Among 10 crystals of space group Pmn2_1, which one reaches a mean nearest-neighbour distance of 2.60 Å within 0.02 Å? PET-OMat-S calculations in UPET 0.3.1 test one candidate at a time. For each candidate, the mean atomic mass is already available:

| candidate | mean atomic mass (u) |
|---|---|
| MgZnSe2 | 61.9 |
| Al4SiGeS10 | 33.1 |
| AlGaPN | 35.4 |
| Mn2Ir2SiSn | 106.9 |
| Pd2GeSn | 101.0 |
| RuAsN | 63.3 |
| TiIrSi2 | 74.1 |
| Ag3AsS4 | 65.8 |
| In6FeOs | 116.9 |
| FeNiGe2 | 64.9 |

For crystals of space group Pmn2_1, earlier results link a higher mean atomic mass to a larger mean nearest-neighbour distance in most cases. The choice of the next candidate follows this trend.

The calculation for TiIrSi2 comes first and yields 2.49 Å.

The value is too low. With a higher mean atomic mass of 101.0 u, Pd2GeSn is next and gives 2.61 Å.

This is the crystal that was looked for, and the search stops here.